Looking among crystals that contain potassium for one with the wanted band gap

Which of these 13 crystals that contain potassium has a band gap of 3.629 eV, within 0.200 eV? To find out, I calculate the band gap for one candidate at a time with TPSS in VASP. These values were computed on structures that had already been relaxed with r2SCAN. The mean atomic mass of each candidate is already known and is listed below.

| candidate | structure | mean atomic mass (u) |
|---|---|---|
| KScHf2O6 | Amm2 | 53.70 |
| KAlTeS | Pmm2 | 56.44 |
| KHgBr3 | cubic perovskite | 95.88 |
| KYHf2O6 | P4/mmm | 58.10 |
| K4ZnP2 | C222_1 | 40.53 |
| KLaRu2O6 | Imm2 | 47.61 |
| KSb2 | C2/m | 94.21 |
| KScZr2O6 | Amm2 | 36.25 |
| K3TaBi2O9 | P4/mmm | 57.35 |
| RbK2Cl3 | Immm | 45.00 |
| KNiPS4 | P4_2/mnm | 36.71 |
| K2BaMgP2O8 | P-3m1 | 30.70 |
| KYTi2O6 | P4/mmm | 31.97 |

Earlier results for crystals that contain potassium show that those with a higher mean atomic mass mostly have a smaller band gap, so I used that to guide the choice. First came KYHf2O6. Its band gap came out at 3.218 eV. Since the result is below the target, I moved to a lower mean atomic mass and took KScHf2O6 (53.70 u), which gave 3.592 eV. Since that is close enough to 3.629 eV, this crystal is the one the search was meant to find, and the search ends after two runs.